### Matching a set mean nearest-neighbour distance for Ga3As2P (Imm2) by varying the share of Ga replaced by In

This entry records a search for the share of Ga replaced by In that brings the mean nearest-neighbour distance of Ga3As2P (Imm2) to 2.46 Å, with a tolerance of 0.01 Å. Each run uses PBE in the unnamed plane-wave code. Runs can be carried out at 0, 33.3, 66.7 and 100 %, and nowhere in between.

The initial calculation, at 66.7 %, returns 2.51 Å.

This lies above the target. To establish the direction, a second run is carried out at 33.3 %, which gives 2.45 Å. As this is within the tolerance around the target, the search ends.